### Which of the crystals that contain oxygen has the desired volume per atom?

The task is to find, among 13 crystals that contain oxygen, one whose volume per atom equals 14.12 Å³ to within 0.40 Å³. Candidates are calculated one after another with SevenNet-0, using SevenNet 0.13.0.

As a guide, the following table gives the mean atomic mass of each crystal, already known.

```
candidate	structure	mean atomic mass (u)
Re2MoTeO12	P4mm	49.25
HgPdO2	Pmna	84.75
LaInAg2Se2O2	P4mm	82.43
HfGe3O8	Cmmm	43.70
ScInCu2O4	P-3m1	43.86
Sr2HgPdO4	P4/mmm	68.28
Si2Sb2O7	Fd-3m	37.43
LaYAl2O6	P4/mmm	37.78
Ge2N2O	Cc	37.85
Sc2Zn2CdO6	R3m	39.01
Ti3NbO8	C222	30.37
Cs2PNO6	Pm	40.68
BaCaRu2O6	Amm2	47.55
```

The choice of candidates is guided by a trend seen in earlier results for crystals that contain oxygen, in which a higher mean atomic mass is mostly accompanied by a larger volume per atom.

The first calculation, for BaCaRu2O6, yields 12.88 Å³. The last result lies below the target, which points to a crystal with a higher mean atomic mass. Re2MoTeO12, at 49.25 u, produces 14.10 Å³. This is the crystal the search was meant to find, and it took two runs to reach it.